## Screening of crystals that contain aluminium for a given band gap

Among 12 crystals that contain aluminium, we searched for one with a band gap of 5.54 eV to within 0.20 eV. Each candidate was calculated in turn with r2SCAN as implemented in the unnamed plane-wave code.

For each candidate, the volume per atom has been calculated previously. The values are collected below.

| candidate | structure | volume per atom (Å³) |
|---|---|---|
| AlN | rock salt | 8.2 |
| AlN | wurtzite | 10.4 |
| GaAl3N4 | P-4m2 | 10.7 |
| Al3GaO6 | R3 | 8.8 |
| TiAl | R-3m | 16.1 |
| ScAlN2 | R-3m | 9.8 |
| Al2InN3 | P1 | 12.0 |
| Ti3Al5 | P4/mmm | 15.8 |
| Ti3Al | Fm-3m | 16.6 |
| EuAl4 | I4/mmm | 21.0 |
| AlB3Sb4 | I-42m | 20.7 |
| Al3GaSb4 | I-42m | 29.3 |

Among crystals that contain aluminium, a larger volume per atom mostly goes with a smaller band gap, according to earlier results. We use this to guide the search.

1. We started with Ti3Al, which gave 0.00 eV.
2. Since the value was below the target, we chose a crystal with a smaller volume per atom. The choice was AlN (rock salt), at 8.2 Å³, which gave 5.52 eV.

It is therefore the crystal that was looked for. The search required two runs.